We go through 10 crystals of space group I-4 one at a time, computing the mean nearest-neighbour distance with PBEsol in Quantum ESPRESSO, until one lands within 0.03 Å of 2.41 Å.

For guidance we list the known mean atomic mass of each candidate:

\begin{tabular}{lr}
\hline
candidate & mean atomic mass (u) \\
\hline
Al2CuAuSe4 & 78.8 \\
ZnIn2Te4 & 115.1 \\
SnSiO4 & 35.1 \\
BaZrHfPbO6 & 71.0 \\
AlAsO4 & 27.7 \\
AlPO4 & 20.3 \\
GaCu2BS4 & 42.0 \\
BPO4 & 17.6 \\
GaPO4 & 27.4 \\
ZrSnS4 & 56.4 \\
\hline
\end{tabular}

Among crystals of space group I-4, a higher mean atomic mass mostly goes with a larger mean nearest-neighbour distance, according to earlier results. The search uses this to pick candidates. First candidate: GaPO4. Its mean nearest-neighbour distance comes out at 1.59 Å. The result lies below the target. Next is BaZrHfPbO6, whose mean atomic mass is higher (71.0 u), and it yields 2.21 Å. From the last two results, a straight line places the target at a mean atomic mass of about 85.1 u. Al2CuAuSe4, with 78.8 u, lies closest and yields 2.42 Å. This crystal is the one the search looks for, so it stops here.